The task is to find, among 10 crystals of two elements, a crystal whose maximum zone-centre phonon frequency without LO shift is 278.93 cm⁻¹, within 10.00 cm⁻¹. Each candidate is calculated in turn with PW91 as implemented in SIESTA 5.4.2.

Earlier calculations provide the mean nearest-neighbour distance for every candidate. These values are collected below.

| candidate | mean nearest-neighbour distance (Å) |
|---|---|
| ZnCu (CsCl type) | 2.5393 |
| AgP2 (P2_1/c) | 2.3216 |
| NaSn2 (I4/mmm) | 3.2350 |
| ZrSi (rock salt) | 2.7034 |
| SiC (rock salt) | 2.0406 |
| GaIr (CsCl type) | 2.6597 |
| CuPd (CsCl type) | 2.6111 |
| CrSi2 (fluorite) | 2.4819 |
| Si2Ge (P3m1) | 2.4097 |
| MoSi2 (P6_222) | 2.5779 |

Earlier results for crystals of two elements show a tendency for the maximum zone-centre phonon frequency without LO shift to be lower when the mean nearest-neighbour distance is larger. This is used to guide the selection.

The first candidate is GaIr, with a maximum zone-centre phonon frequency without LO shift of 168.96 cm⁻¹. The result lies below the target. Moving to a smaller mean nearest-neighbour distance, we calculate AgP2 (mean nearest-neighbour distance 2.3216 Å) and find 457.51 cm⁻¹. The last two results define a straight line that reaches the target at a mean nearest-neighbour distance of about 2.5308 Å. The nearest candidate still available is ZnCu, with 2.5393 Å, and its result is 199.96 cm⁻¹. From the last two results, a linear estimate suggests a mean nearest-neighbour distance of about 2.4725 Å. We therefore calculate CrSi2, whose mean nearest-neighbour distance of 2.4819 Å is the closest left, and obtain 301.46 cm⁻¹. For the wanted crystal, the guiding rule and the computed results point to a mean nearest-neighbour distance in the range from 2.4819 Å to 2.5393 Å. None of the candidates not yet tried lies within that range, and so the search stops after the four runs. The nearest value we obtained was 301.46 cm⁻¹, for CrSi2.